# Volume per atom of SnO2 (rutile) as a function of pressure

For SnO2 (rutile), the pressure is sought at which the volume per atom equals 11.563 Å³ within 0.020 Å³. All runs use LDA in ABINIT. Calculations are available only at the following settings: 0, 1.5, 3 and 6 GPa.

The first run, at 0 GPa, gives 11.888 Å³.
Given that pressure lowers the volume per atom, and that the present result is too high, the search continues with 1.5 GPa. The value there is 11.803 Å³.
A straight line through the last two runs reaches the target at about 5.7 GPa. The nearest available setting is 6 GPa, which gives 11.565 Å³.
The search is complete after three runs, since the result lies within the tolerance.

For reference, the runs appear here in the order in which they were made.

| pressure (GPa) | volume per atom (Å³) |
|---|---|
| 0 | 11.888 |
| 1.5 | 11.803 |
| 6 | 11.565 |